Among 14 crystals that contain lanthanum, one with a formation energy of −3.003 eV/atom, within 0.100 eV/atom, was sought. Candidates were calculated one after another with PBEsol in CP2K 2026.2.

The volume per atom of each candidate was known from earlier calculations and is listed below.

<table>
<tr><th>candidate</th><th>structure</th><th>volume per atom (Å³)</th></tr>
<tr><td>LaTaO4</td><td>P-4m2</td><td>12.342</td></tr>
<tr><td>La2GaInNi8</td><td>P-6m2</td><td>15.241</td></tr>
<tr><td>LaNbGe3</td><td>P6_3/mmc</td><td>20.861</td></tr>
<tr><td>La2ScTiO6</td><td>P4/mmm</td><td>12.582</td></tr>
<tr><td>RbLaSn2O6</td><td>P4/mmm</td><td>14.050</td></tr>
<tr><td>La2HfPbO6</td><td>R-3</td><td>16.020</td></tr>
<tr><td>La2In8Ir</td><td>P4/mmm</td><td>24.740</td></tr>
<tr><td>LaNiBN</td><td>P4/nmm</td><td>12.802</td></tr>
<tr><td>LaCu2BiSe2O2</td><td>P4mm</td><td>17.714</td></tr>
<tr><td>La5AlO9</td><td>R3</td><td>15.766</td></tr>
<tr><td>LaScO3</td><td>P3m1</td><td>13.729</td></tr>
<tr><td>La2GaNi8Cu</td><td>P-6m2</td><td>14.323</td></tr>
<tr><td>La2YAlO6</td><td>P4/mmm</td><td>13.364</td></tr>
<tr><td>LaYAl2O6</td><td>Imm2</td><td>10.608</td></tr>
</table>

For crystals that contain lanthanum, earlier results indicated that the formation energy was mostly higher when the volume per atom was larger. Candidates were picked on that basis. The first candidate was La2GaInNi8, with a calculated formation energy of −0.311 eV/atom. The result lay above the target. The next candidate, LaYAl2O6, had a smaller volume per atom (10.608 Å³) and gave −3.355 eV/atom. Linear estimate of the volume per atom at the target: about 11.144 Å³. Nearest remaining candidate: LaTaO4 (12.342 Å³). Result: −2.979 eV/atom. The match was found here, after three runs.